The aim here is to find the pressure at which the volume per atom of CrMoO6 (P4/mmm) reaches 12.579 Å³ within 0.020 Å³, using r2SCAN calculations in VASP 6.6.1. Runs are available at 0, 2.5, 5 and 7.5 GPa and at no other settings, which means the setting in question can only be one of these.

The first run, at 0 GPa, gives 12.718 Å³. It is known that pressure lowers the volume per atom. With the current value too high, this pointed the search toward 2.5 GPa, and the run there gave 12.578 Å³. The target of 12.579 Å³ is reached at 2.5 GPa, which gives 12.578 Å³, after two runs.